At which biaxial strain in the (0001) plane does the strain normal to the plane of InAs (wurtzite) reach 1.6 %, within 0.2 %? Calculations with PBE in GPAW 26.7.0 are used to find out. Runs can be done only at -3, -1.5, +1.5 and +3 %, and at no other settings.

We start at −1.5 %, which gives 0.8 %.

−3 % comes next, because the value is too low and a crystal that is stretched in a plane usually gets thinner across it. This run gives 1.6 %. Close enough to 1.6 %, so no further runs are needed.